Exercise: adjusting the share of Li replaced by Na to set the lattice parameter c of LiC (Immm)

We look for the share of Li replaced by Na that brings the lattice parameter c of LiC (Immm) to 5.505 Å, with a tolerance of 0.070 Å, using PBEsol calculations in the unnamed plane-wave code. The set of available settings is limited to 0, 33.3, 50, 83.3 and 100 %.

We start at 100 %, which gives 6.306 Å.

At the extreme setting the value is too high. With no setting further out to try, the search has to continue on the opposite side, and 83.3 % is the next candidate. Its result is 6.171 Å.

A straight line through the last two runs reaches the target at about 1 %. The nearest available setting is 0 %, which gives 5.305 Å.

A linear estimate from the last two runs puts the target at about 19 %. The nearest setting we can use is 33.3 %, giving 5.679 Å.

The target of 5.505 Å lies between the results for 0 % and 33.3 %, which are neighbouring settings, but neither result falls within the tolerance. The closer of the two is 33.3 %, with 5.679 Å. A straight line between the two results would reach the target at about 18 %.